HfTiO4 (P2_1): volume per atom controlled by biaxial strain in the (001) plane

We look for the biaxial strain in the (001) plane that brings the volume per atom of HfTiO4 (P2_1) to 10.357 Å³, within 0.020 Å³, using PBEsol calculations in Quantum ESPRESSO. Only the settings -1.6, -0.8, 0, +0.8 and +1.6 % are available for runs.

First run: 0 %, giving 10.460 Å³. The result so far is too high. As stretching a crystal usually gives it more volume, the search moves to −1.6 %, which yields 10.269 Å³. The last two runs give a linear estimate of about −0.86 %. At −0.8 %, the nearest available setting, the result is 10.364 Å³. This lies within the tolerance of the target, so no further run is needed. Total: three runs.